This page tracks a search among 15 crystals of space group Pmm2. The goal is a mean nearest-neighbour distance of 2.3787 Å, give or take 0.0300 Å. Candidates are calculated one by one with PET-OMAD-S in UPET. For all candidates, the mean atomic mass is known in advance:

```
candidate    mean atomic mass (u)
YScAl2Ga2N6                 34.28
AlGaSbN                     58.12
LiScTeS                     52.89
NaLiCo2O4                   26.47
Ag7Pd                      107.69
Cu6SnSb                     77.72
Si5Ge3                      44.79
TiCu6Mo                     65.64
Sc6AlInN8                   32.72
TaGe2Pb                    133.35
ZnHgTeSe                   118.14
AlInSbP                     73.63
TaWMo2As4                  107.05
Al2InBP4                    37.94
CdAg5Pb2                   133.27
```

Among crystals of space group Pmm2, a higher mean atomic mass mostly goes with a larger mean nearest-neighbour distance. This comes from earlier results. It helps us pick the next candidate. First up is ZnHgTeSe, with a mean nearest-neighbour distance of 2.5657 Å. Above target. The next choice is Ag7Pd, with a lower mean atomic mass of 107.69 u. Its result is 2.8171 Å. The result for Ag7Pd does not follow the trend. The mean atomic mass is not the only thing that counts. Since the value is too high, we look for a lower mean atomic mass. Si5Ge3 has 44.79 u. It gives 2.3732 Å. This crystal matches the target within the tolerance. The search is done.